# Matching a wanted density with one of the crystals of space group P4/nmm that contain tellurium

To find which of 12 crystals of space group P4/nmm that contain tellurium has a density of 12.597 g/cm³, within 0.100 g/cm³, we run rev-vdW-DF2 calculations in VASP 6.6.1 on one candidate at a time.

We already have the mean atomic mass for all of them, as listed below.

```
candidate  mean atomic mass (u)
GeSnTe2                     112
Ta2Te                       163
FeCuTeO                      66
P2Te                         63
Pb2TeSe                     155
Bi2Te                       182
AlAuTeSe                    108
FeTe                         92
Bi2Te2O                     138
SnPbTeSe                    133
Cd2TeSe                     108
CdSnTeSe                    109
```

Earlier results for crystals of space group P4/nmm that contain tellurium show that those with a higher mean atomic mass mostly have a higher density. We use this to guide the choice. Candidate one is FeTe, and its density is 7.207 g/cm³. Since the value is too low, the next candidate has a higher mean atomic mass: Ta2Te with 163 u, giving 12.544 g/cm³. This crystal meets the target within the tolerance, and the search ends after two runs.